Among 11 films with (11-20) faces, we look for a surface energy of 0.51 J/m² with a tolerance of 0.08 J/m². The surface energy of each candidate is calculated with PBE in the unnamed plane-wave code, one at a time. Earlier calculations give the mean nearest-neighbour distance of each candidate, as listed below.

```
candidate          crystal structure    film  mean nearest-neighbour distance (Å)
ZrNbN2(11-20)                  P-6m2   6.1 Å                                2.101
GeTe(11-20)                      R3m  10.6 Å                                2.733
GaIn3As4(11-20)                  R3m   6.5 Å                                2.595
TaN(11-20)                   WC type  13.3 Å                                2.185
WN(11-20)                    WC type  11.5 Å                                2.148
InCu2Sb(11-20)                 P-6m2   6.3 Å                                2.587
ZnCuS2(11-20)                   P3m1   3.8 Å                                2.197
TaSi2SnC2(11-20)                P3m1   7.8 Å                                2.029
CuInS2(11-20)               P6_3/mmc   5.9 Å                                2.273
CdHg2Te2Se(11-20)               P3m1   9.2 Å                                2.734
CaSb2O6(11-20)                 P-31m  10.6 Å                                2.016
```

To decide which candidate to try, we use what is known about films with (11-20) faces. Earlier results show that those with a larger mean nearest-neighbour distance mostly have a lower surface energy.

The first calculation is for GeTe(11-20) and gives 0.28 J/m².

The value is short of the target, so a crystal with a smaller mean nearest-neighbour distance comes next. For InCu2Sb(11-20), with 2.587 Å, the result is 0.76 J/m².

From the last two results, a straight line points to a mean nearest-neighbour distance near 2.663 Å. GaIn3As4(11-20) is nearest among those left, with 2.595 Å, and gives 0.48 J/m².

This matches the target of 0.51 J/m² within the tolerance, so this crystal is the one we are looking for.